Search over 16 crystals that contain sulfur for a maximum zone-centre phonon frequency without LO shift of 309.89 cm⁻¹, to within 10.00 cm⁻¹. Calculations: PET-OMat-S in UPET 0.3.1, one crystal at a time.

Volume per atom for each candidate, from earlier calculations:

| candidate | volume per atom (Å³) |
|---|---|
| InAu2BS4 (I-4) | 20.27 |
| Hg5SeS4 (I-4m2) | 27.73 |
| Be3CdSe2S2 (R3m) | 18.44 |
| Mg5Zn3Se7S (R3m) | 25.19 |
| HfPt2SnS8 (C2/m) | 22.19 |
| Cd2SnSe2S (I4mm) | 24.25 |
| Ca5SeS4 (C2/m) | 24.00 |
| Ag3Bi2AsS6 (P-3m1) | 21.47 |
| PtS (P4_2/mmc) | 19.01 |
| CdHgSeS (Pmm2) | 28.42 |
| SrAlGaS4 (P4/nbm) | 24.31 |
| Pb4TeSe2S (Pmmm) | 30.62 |
| Sr3HfSn2S9 (Cmmm) | 25.33 |
| HgPbS2 (P3m1) | 31.42 |
| Zn3CdSO3 (Pm) | 15.63 |
| Ge7Te3Se3S (Cm) | 25.48 |

For crystals that contain sulfur, a larger volume per atom has mostly gone with a lower maximum zone-centre phonon frequency without LO shift in earlier results. This guides the choice here.

First candidate: PtS, maximum zone-centre phonon frequency without LO shift 450.42 cm⁻¹. The value is too high, so the next pick has a larger volume per atom. Ca5SeS4, with 24.00 Å³, gives 265.29 cm⁻¹. From a linear estimate the target should lie at a volume per atom of about 22.80 Å³. The nearest candidate still untried is HfPt2SnS8, at 22.19 Å³, which gives 332.75 cm⁻¹. Nothing found after three runs. The results and the guiding rule place the wanted volume per atom between 22.19 Å³ and 24.00 Å³. No candidate left untried lies there. Nearest was HfPt2SnS8, with 332.75 cm⁻¹.